We now ask at which biaxial strain in the (0001) plane the volume per atom of Ti2SiGe (P-6m2) reaches 16.681 Å³, to within 0.020 Å³, and we answer this with calculations using PBEsol in VASP 6.6.1. In answering this, we are restricted to the settings at which a run can be made, namely -2.4, -1.6, -0.8 and 0 %.

The first run, at -0.8 %, gives 16.794 Å³. So far the result is too high. Physics tells us that stretching a crystal usually gives it more volume, and following that hint we move to -2.4 %, where the value comes out at 16.594 Å³. The straight line through the two most recent runs crosses the target at about -1.70 %. Taking the closest available setting, -1.6 %, we find 16.684 Å³. Since this is within the tolerance of the target, the search ends at this point.